Task: find, among 12 crystals of three elements, a crystal whose band gap is 2.9 eV (tolerance 0.2 eV). Method: PBE0@PBE, program: GPAW, one candidate per run. The crystal structures had been relaxed with r2SCAN beforehand. The mean atomic mass is already known for each candidate and is listed below.

| candidate | mean atomic mass (u) |
|---|---|
| Hf3GeO8 (P312) | 61.3 |
| Si3SnO8 (P1) | 27.6 |
| SrZrO3 (Pnma) | 45.4 |
| Al3SbAs2 (I-4m2) | 58.8 |
| Ag3PS4 (Pmn2_1) | 60.4 |
| Ga5InP6 (P3m1) | 54.1 |
| CdSnO3 (Pnma) | 55.8 |
| CsAsF6 (R-3) | 40.2 |
| Cd3TeSe2 (P6_3mc) | 103.8 |
| LiZnF3 (Pnma) | 25.9 |
| Si3GeO8 (P1) | 23.7 |
| K2SnBr6 (Fm-3m) | 75.1 |

For crystals of three elements, earlier results indicate that the band gap is mostly smaller where the mean atomic mass is higher. The choice of candidates follows this trend.

1. For Si3GeO8, the first candidate, the calculated band gap is 7.7 eV.
2. Too high, so a higher mean atomic mass is chosen: Hf3GeO8, at 61.3 u. Result: 7.0 eV.
3. The last result is too high, so the next candidate has a higher mean atomic mass: Cd3TeSe2, with 103.8 u. It gives 1.5 eV.
4. Too low. Next is a crystal with a lower mean atomic mass, namely K2SnBr6 (75.1 u), which gives 3.0 eV.

The tolerance is met, and the search ends with this crystal.